## Searching crystals of four elements for a given bulk modulus

The search covers 8 crystals of four elements. Target: a bulk modulus of 117.93 GPa, within 3.00 GPa. Each candidate is calculated in turn, with PET-OMat-S in UPET. The mean nearest-neighbour distance of every candidate is known from earlier calculations. It is listed below.

\begin{tabular}{lrr}
\hline
candidate & structure & mean nearest-neighbour distance (Å) \\
\hline
Li3Ti2Ir3B & R3m & 2.171 \\
Cr4AlPbC2 & P-6m2 & 2.200 \\
Al3GaSb3P & R3m & 2.538 \\
YZr2InN4 & Cmmm & 2.324 \\
SrLuFe2O5 & P4/mmm & 2.115 \\
Al7Sb2As2P3 & P1 & 2.448 \\
NaLiCo2O4 & C2/m & 1.998 \\
Na2Cu3AgCl6 & P31m & 2.411 \\
\hline
\end{tabular}

Earlier results for crystals of four elements show a trend. Those with a larger mean nearest-neighbour distance mostly have a lower bulk modulus. This guides the choice. The search starts with NaLiCo2O4. The result is 136.69 GPa. Too high. SrLuFe2O5, with a larger mean nearest-neighbour distance of 2.115 Å, comes next. It yields 119.55 GPa. The result matches 117.93 GPa. This crystal is the answer.